At which biaxial strain in the (0001) plane does the minimum direct gap of AlGa2N3 (P3m1) come to 3.44 eV, within 0.01 eV? This is answered by HSE06@PBE calculations carried out in GPAW 26.7.0. Prior to these calculations, the structures had been relaxed with PBE. Only 0, +0.5, +1 and +1.5 % are supported as settings for new runs.

Starting at +0.5 %, the result is 3.41 eV.
This is too low, and the direction is not yet known, so a second run is made at +1.5 %. It gives 3.33 eV.
A linear estimate from the last two runs puts the target near +0.13 %. At 0 %, the closest setting available, 3.44 eV is obtained.
Since the target is reached within the tolerance, the search is complete.